Which of the films that contain niobium has the wanted surface energy

Which of 13 films that contain niobium has a surface energy of 0.95 J/m², within 0.08 J/m²? The surface energy is calculated for one candidate at a time. The calculations use MACE-MPA-0+D3(BJ) in MACE 0.3.16.

The table below shows the mean nearest-neighbour distance for each candidate. These values come from earlier calculations.

| candidate | crystal structure | film | mean nearest-neighbour distance (Å) |
|---|---|---|---|
| NbFeSb(110) | half-Heusler | 12.6 Å | 2.49 |
| Sc2TaNbO8(001) | Immm | 10.3 Å | 1.99 |
| YNbO4(001) | P2/c | 10.5 Å | 1.97 |
| NbN(110) | I4_1md | 6.1 Å | 2.16 |
| NbGaO4(100) | C2/m | 6.0 Å | 1.91 |
| Li2NbSbO6(11-20) | R-3 | 10.3 Å | 1.94 |
| LiNbO2(11-20) | P6_3/mmc | 7.2 Å | 2.02 |
| NbBiO4(010) | P2/c | 5.7 Å | 1.97 |
| NbSi2BiO8(100) | I-4m2 | 10.3 Å | 1.74 |
| Li2NbBiO6(11-20) | R-3 | 7.8 Å | 1.96 |
| NbAlFe2(110) | Heusler | 4.2 Å | 2.50 |
| Nb2O5(100) | C2/m | 13.0 Å | 1.89 |
| TaNbO5(010) | P2_1/m | 3.8 Å | 1.87 |

Earlier results for films that contain niobium show a trend. Those with a larger mean nearest-neighbour distance mostly have a higher surface energy. This guides the choice. The search begins with YNbO4(001). The surface energy is 1.15 J/m². Too high. The next candidate needs a smaller mean nearest-neighbour distance. That is Li2NbSbO6(11-20), at 1.94 Å. Its result is 1.36 J/m². This step went the wrong way. Li2NbSbO6(11-20) was chosen for its mean nearest-neighbour distance, but the result moved away. The mean nearest-neighbour distance alone does not decide. The search continues. Since the value is too high, the search moves to a smaller mean nearest-neighbour distance. For TaNbO5(010), with 1.87 Å, 0.73 J/m² is obtained. A straight line through the last two results puts the target at a mean nearest-neighbour distance of about 1.89 Å. Among the crystals left, Nb2O5(100) comes nearest, at 1.89 Å. It gives 0.93 J/m². The search ends here. This crystal is the one sought.